The task is to find which of 14 sodium-doped crystals comes to a substitution energy of 3.33 eV, allowing 0.30 eV. The candidates are calculated with MACE-MPA-0 in MACE, one at a time.

For each candidate, the distance to the site's neighbours has been calculated before, and the values are given in the table below.

| candidate | crystal structure | defect | mean distance to neighbours (Å) |
|---|---|---|---|
| K2TaNbO6 | Fm-3m | Na-doped, cell of 30 atoms | 2.838 |
| BaSrTi2O6 | P4mm | Na-doped, cell of 40 atoms | 2.842 |
| K2MgZnF6 | Fm-3m | Na-doped, cell of 30 atoms | 2.861 |
| SnS2 | Fd-3m | Na-doped, cell of 24 atoms | 3.009 |
| TiO2 | I4_1/amd | Na-doped, cell of 54 atoms | 2.297 |
| HfTiBN | R3m | Na-doped, cell of 28 atoms | 2.433 |
| InGaZnO4 | R3m | Na-doped, cell of 49 atoms | 2.387 |
| CaMgC2N4 | C2/m | Na-doped, cell of 32 atoms | 2.523 |
| LiGaSe2 | P-4m2 | Na-doped, cell of 32 atoms | 2.728 |
| Au | fcc | Na-doped, cell of 27 atoms | 2.937 |
| CaSc2O4 | Cmcm | Na-doped, cell of 42 atoms | 2.486 |
| Si2N2O | Cmc2_1 | Na-doped, cell of 30 atoms | 2.344 |
| MgO2 | Pa-3 | Na-doped, cell of 48 atoms | 2.326 |
| KCaCO3F | P-6m2 | Na-doped, cell of 28 atoms | 2.803 |

For sodium-doped crystals, previous calculations suggest that a larger distance to the site's neighbours usually goes together with a smaller value of the substitution energy. The search made use of this trend.

The first calculation is for Na-doped Au and gives -0.74 eV. Since the result is below the target, a crystal with a smaller distance to the site's neighbours is chosen next. This is Na-doped CaMgC2N4, whose distance to the site's neighbours is 2.523 Å, and it gives 2.46 eV. A straight line through the two latest results points to a distance to the site's neighbours near 2.410 Å. The remaining candidate closest to this is Na-doped HfTiBN (2.433 Å). The calculation yields 4.73 eV. A linear estimate points to a distance to the site's neighbours of about 2.489 Å. Among the remaining crystals, Na-doped CaSc2O4 is closest (2.486 Å). For it, 3.33 eV is found. The result is within the tolerance, which means this crystal is the answer, found after four runs.